Goal: an ionisation energy of 4.864 eV, within 0.200 eV. Candidates: 10 films that contain lithium. Method: HSE06 in VASP, one candidate per run. Geometry: relaxed with PBEsol before the calculations shown here. Earlier calculations give the band gap of each candidate:

```
candidate       crystal structure                     film  band gap (eV)
LiAlH4(110)                 P-43m                    8.5 Å           4.86
Li4NF(001)                 I4_1/a                    7.4 Å           1.56
Li3Bi(0001)              P6_3/mmc                   12.7 Å           1.17
LiBr(10-10)              wurtzite                   14.3 Å           6.12
Li3P(10-10)              P6_3/mmc                   14.6 Å           0.85
Na2LiBi(10-10)                  –   9 Å, Li at the surface           0.32
LiSbTe2(11-20)               R-3m                    4.3 Å           1.67
Li2O(311)                       –  14 Å, Li at the surface           3.90
BaLiBi(11-20)               P-6m2                   12.1 Å           0.44
KNaLi2Te2(110)               Pmma                    7.0 Å           2.50
```

We use a trend from earlier results. In films that contain lithium, the ionisation energy is mostly higher when the band gap is larger.

We start with Li3Bi(0001). The result is 3.261 eV. Below the target. Next candidate: KNaLi2Te2(110), with a larger band gap of 2.50 eV. Result: 4.920 eV. The result is within the tolerance of the target. We have found the crystal.